Search among 10 crystals that contain bismuth for a Young's modulus of 83 GPa, within 5 GPa. Method: MACE-MPA-0 in MACE, one candidate per run. For each candidate, the mean nearest-neighbour distance is already available from earlier calculations. Values are listed below.

| candidate | structure | mean nearest-neighbour distance (Å) |
|---|---|---|
| Au4PbBi | F-43m | 3.041 |
| K6BiAs | P4/mmm | 3.613 |
| Al8Bi3Sb3P2 | P3m1 | 2.610 |
| Li6BiAs | P4/mmm | 2.747 |
| Al4Bi2SbAs | P-4m2 | 2.651 |
| Na6BiAs | P4/mmm | 3.178 |
| TiCoBi | half-Heusler | 2.607 |
| YV2BiO8 | I-4 | 1.866 |
| SmYAu2Bi4 | P4mm | 3.163 |
| Na2TaBiO6 | P4/mmm | 2.175 |

Among crystals that contain bismuth, a larger mean nearest-neighbour distance mostly goes with a lower Young's modulus, according to earlier results. The search uses this.

TiCoBi is calculated first: 157 GPa.

Too high. Next is Na6BiAs, with the larger mean nearest-neighbour distance of 3.178 Å, giving 25 GPa.

Linear estimate: target at mean nearest-neighbour distance ≈ 2.927 Å. The closest remaining candidate, Au4PbBi at 3.041 Å, gives 39 GPa.

A straight line through the last two results puts the target at a mean nearest-neighbour distance of about 2.610 Å. Nearest among those left: Al8Bi3Sb3P2 (2.610 Å), giving 55 GPa.

No remaining candidate has a mean nearest-neighbour distance between 2.607 Å and 2.610 Å, the range implied by the results so far and by the search rule. The search therefore ends without a match. Closest value: 55 GPa, for Al8Bi3Sb3P2.